The search covers 12 crystals that contain cadmium, of which one with a formation energy of -1.78 eV/atom, to within 0.07 eV/atom, is required. Each candidate is calculated individually with PBE in SIESTA 5.4.2. Known values of the mean atomic mass for all candidates are collected in the table below.

```
candidate	structure	mean atomic mass (u)
ScAl2InCd2O8	Pm	40.47
BeCdO2	P3m1	38.36
AlCd	R-3m	69.70
CdCuSi	P6_3/mmc	68.01
GaCd2AgO4	P2/m	58.30
CdHg5Te6	Pm	156.75
NbAlCd2S6	R3	53.71
Cd2SeS	Cm	83.96
Cd4SeS3	Pm	78.10
CdSiO3	Pmn2_1	37.70
Rb2HfCdS4	P-6m2	73.76
Zn2CdAg	Heusler	87.76
```

In earlier results for crystals that contain cadmium, the mean atomic mass and the formation energy mostly rise together, those with a higher mean atomic mass having a higher formation energy. This serves as a guide to the choice.

The search begins with AlCd, whose formation energy is calculated to be 0.10 eV/atom. This result is too high, so a crystal with a lower mean atomic mass is taken next: CdSiO3, with a mean atomic mass of 37.70 u. It gives -1.75 eV/atom. This crystal is therefore the one sought, and the search ends.